### Screening crystals of space group P3m1 by minimum direct gap

Which of the 11 crystals of space group P3m1 has a minimum direct gap of 5.86 eV, within 0.20 eV, is found by calculating candidates in turn with GLLB-SC in GPAW 26.7.0. Before these calculations, the structures were relaxed with PBEsol. The mean atomic mass is already known for each candidate and is listed below.

<table>
<tr><th>candidate</th><th>mean atomic mass (u)</th></tr>
<tr><td>ScAlN2</td><td>25.0</td></tr>
<tr><td>CdPbSe2</td><td>119.4</td></tr>
<tr><td>AlB2N3</td><td>15.1</td></tr>
<tr><td>ZnPbSe2</td><td>107.6</td></tr>
<tr><td>HgPbSe2</td><td>141.4</td></tr>
<tr><td>Si5PbC6</td><td>35.0</td></tr>
<tr><td>Ca2Zn2SeS3</td><td>48.3</td></tr>
<tr><td>MgPb3Te2Se2</td><td>132.4</td></tr>
<tr><td>Al4GaInAs6</td><td>61.8</td></tr>
<tr><td>Al2GaN3</td><td>27.6</td></tr>
<tr><td>MgBeSe2</td><td>47.8</td></tr>
</table>

In earlier results for crystals of space group P3m1, the mean atomic mass and the minimum direct gap mostly move in opposite directions: a higher mean atomic mass, a smaller minimum direct gap. This trend guides the search among the candidates.

The search begins with MgBeSe2, which gives 4.60 eV. To raise the result, AlB2N3 is taken next, with a lower mean atomic mass of 15.1 u. It gives 6.31 eV. Linear estimate: mean atomic mass about 23.7 u. Nearest remaining candidate: ScAlN2, 25.0 u. Result: 5.80 eV. The tolerance is met, and the search ends with this crystal.